# Share of P replaced by N required for a target lattice parameter c in GaAlP2 (P-4m2)

This search finds the share of P replaced by N for which GaAlP2 (P-4m2) reaches a lattice parameter c of 9.608 Å, with a tolerance of 0.070 Å. Runs use PET-OMat-S in UPET. Permitted settings for the runs are 0, 25, 62.5, 75 and 100 %. Intermediate values are not available.

Starting at 100 % gives 8.934 Å.

The opening run at the end of the available range fell short of the target. With one side excluded, 75 % is tried next. It gives 9.401 Å.

A linear estimate from the last two runs puts the target at about 64 %. The run at 62.5 %, the closest setting, gives 9.581 Å.

This is close enough to 9.608 Å. The search is complete.

The table gives every run from the preceding steps, ordered as they were performed.

```
share replaced (%)  c (Å)
100                 8.934
75                  9.401
62.5                9.581
```